# The surface energy of films with (10-10) faces: selection of a crystal with the wanted value

The surface energy is calculated with r2SCAN in VASP for one candidate at a time, until one of 9 films with (10-10) faces gives 1.5 J/m² within 0.1 J/m².

From previous calculations, the mean nearest-neighbour distance is available for each candidate. These values are given below.

```json
[
  {"candidate": "PtSn(10-10)", "crystal structure": "NiAs type", "film": "7.1 Å", "mean nearest-neighbour distance (Å)": 2.6869},
  {"candidate": "PdTe(10-10)", "crystal structure": "NiAs type", "film": "3.6 Å", "mean nearest-neighbour distance (Å)": 2.7091},
  {"candidate": "Cu3AuSn4(10-10)", "crystal structure": "P-3m1", "film": "7.2 Å", "mean nearest-neighbour distance (Å)": 2.5752},
  {"candidate": "BaMg2(10-10)", "crystal structure": "P6_3/mmc", "film": "11.4 Å", "mean nearest-neighbour distance (Å)": 3.3113},
  {"candidate": "MgZn3Cd2S6(10-10)", "crystal structure": "P31m", "film": "5.9 Å", "mean nearest-neighbour distance (Å)": 2.3229},
  {"candidate": "MgGaAu2(10-10)", "crystal structure": "P6_3/mmc", "film": "3.8 Å", "mean nearest-neighbour distance (Å)": 2.6732},
  {"candidate": "Cd2SeS(10-10)", "crystal structure": "P6_3mc", "film": "11.0 Å", "mean nearest-neighbour distance (Å)": 2.5229},
  {"candidate": "BN(10-10)", "crystal structure": "wurtzite", "film": "8.8 Å", "mean nearest-neighbour distance (Å)": 1.4967},
  {"candidate": "Mg2Pb(10-10)", "crystal structure": "CdI2 type", "film": "5.9 Å", "mean nearest-neighbour distance (Å)": 2.9577}
]
```

Among films with (10-10) faces, a larger mean nearest-neighbour distance has mostly been found together with a lower surface energy in earlier calculations, and the search is guided accordingly.

1. For Mg2Pb(10-10), the first candidate, the surface energy comes out as 0.5 J/m².
2. Since the value is too low, MgZn3Cd2S6(10-10) is calculated next for its smaller mean nearest-neighbour distance of 2.3229 Å. The result is 0.5 J/m².
3. Too low. A smaller mean nearest-neighbour distance is chosen next, that of BN(10-10) (1.4967 Å), which yields 2.1 J/m².

The search is recorded as unsuccessful after three runs. The mean nearest-neighbour distance of the wanted crystal should lie between 1.4967 Å and 2.3229 Å, as inferred from the results and the rule that guided the search. Among the untried candidates, none has a mean nearest-neighbour distance in that range. Of the computed crystals, BN(10-10) came closest, at 2.1 J/m².